Problem: at which strain along [0001] under uniaxial stress does the band gap of Mo2SeS3 (P3m1) reach 1.08 eV, to within 0.02 eV? This is answered by calculations with GLLB-SC in GPAW 26.7.0. All structures were first relaxed using PBE+D3(BJ). Only -3, -2, -1 and 0 % may be used as settings for the runs.

Run 1 at 0 %: 1.11 eV. The first run, at the outermost setting, gave a value that is too high. With that, the search can only move in one direction. Next comes −2 %, with a result of 0.94 eV. The target lies between the results at −2 % and 0 %, so we try −1 %, in between. It gives 1.03 eV. The search ends without a match. Settings −1 % and 0 % sit next to each other and bracket 1.08 eV, but both miss the tolerance. Of the two, 0 % comes closest with 1.11 eV. Interpolating linearly gives an estimate of about −0.4 % for the target.

The runs described above are collected in the following table, in the order they were performed.

```
strain (%)  band gap (eV)
0                    1.11
−2                   0.94
−1                   1.03
```